**Pressure as a control parameter for the change in volume per atom of ZrHfGa2P4F2 (Imm2)**

The pressure at which the change in volume per atom of ZrHfGa2P4F2 (Imm2) reaches -4.3 %, within 0.8 %, was determined from PET-OMAD-S+D3(BJ) calculations performed with UPET. No runs are possible at settings other than 2, 4, 6 and 8 GPa.

At 6 GPa, a value of -6.2 % was obtained. A second run at 4 GPa was made to determine the direction, since the first value was too low. It yielded -4.3 %. The deviation from the target of -4.3 % is smaller than the tolerance, and the search was stopped at this point.